For Ti2InN (P6_3/mmc), we look for the pressure at which the density comes to 6.96 g/cm³, within 0.02 g/cm³. Each run is a calculation with PBEsol in the unnamed code. Calculations are available only at the following settings: 0, 0.3, 1.5, 3, 5 and 7.5 GPa.

Our starting point is 0 GPa, which gives 6.65 g/cm³.

The value so far is too low. Since pressure raises the density, the next setting should lie on the side this indicates, so we try 3 GPa. It gives 6.78 g/cm³.

Taking the last two runs and joining them with a straight line, we expect the target at roughly 7.15 GPa. The closest available setting, 7.5 GPa, gives 6.96 g/cm³.

The search therefore ends after three runs, since the result is within the tolerance.